The question is which of 8 crystals of space group P2_1 that contain oxygen has a shear modulus of 46.93 GPa, within 3.00 GPa. The shear modulus is calculated for one candidate at a time with SevenNet-l3i5 in SevenNet. The volume per atom of every candidate is known from earlier calculations. It is listed below.

| candidate | volume per atom (Å³) |
|---|---|
| HfSi2SnO8 | 20.5 |
| ZrHf3O8 | 11.8 |
| SiGeP2O | 18.3 |
| LuNbO4 | 12.0 |
| NbAlO4 | 10.2 |
| TiSiN2O | 14.4 |
| ScNbO4 | 11.3 |
| WMoO6 | 14.5 |

This search draws on earlier results for crystals of space group P2_1 that contain oxygen. In those, the shear modulus was mostly lower when the volume per atom was larger. The next candidate is chosen accordingly.

Candidate one is LuNbO4. The calculated value is 77.45 GPa. This is above the target. The next candidate should have a larger volume per atom. The choice is WMoO6 (14.5 Å³), which gives 48.59 GPa. This is the crystal sought. The search stops after two runs.